**Matching a desired density within crystals of space group Pmma**

Which of 9 crystals of space group Pmma has a density of 8.14 g/cm³, within 0.40 g/cm³? Candidates are calculated one at a time with PBE in VASP 6.6.1.

The candidates and their known mean atomic masses are listed below.

```
candidate,mean atomic mass (u)
TiSiO4,23.3
TiAu,122.4
LiW,95.4
TaWO5,63.5
HfSiO4,45.1
ZrSiO4,30.6
CuAuSn2,124.5
PtW,189.5
Fe3Co2Rh,64.7
```

The choice of candidates is guided by earlier results for crystals of space group Pmma. In these, the density is mostly higher when the mean atomic mass is higher.

For HfSiO4, the first candidate, the density is 3.24 g/cm³.

The value lies below the target. The next choice is LiW, with a higher mean atomic mass of 95.4 u. It gives 9.84 g/cm³.

Drawing a straight line through the last two results gives a mean atomic mass near 82.4 u. Fe3Co2Rh, with a mean atomic mass of 64.7 u, is the nearest candidate left and yields 8.79 g/cm³.

Since the value is too high, TaWO5 is taken next for its lower mean atomic mass of 63.5 u. The result is 8.30 g/cm³.

This crystal meets the target within the tolerance. The search is complete.